### Setting the density of Ga4SeS3 (P3m1) by varying the strain along [1-100] under uniaxial stress

Which strain along [1-100] under uniaxial stress gives Ga4SeS3 (P3m1) a density of 4.229 g/cm³, within 0.006 g/cm³? We address this with PBE+D3(BJ) calculations in GPAW 26.7.0. Calculations are available only at -2.4, -1.2, 0, +1.2 and +2.4 %.

We begin with +1.2 %, which gives 4.169 g/cm³.

The current result is too low. It is known that stretching a crystal usually lowers its density. This points to -1.2 %, which yields 4.225 g/cm³.

The search is complete after two runs, as this result lies within the tolerance.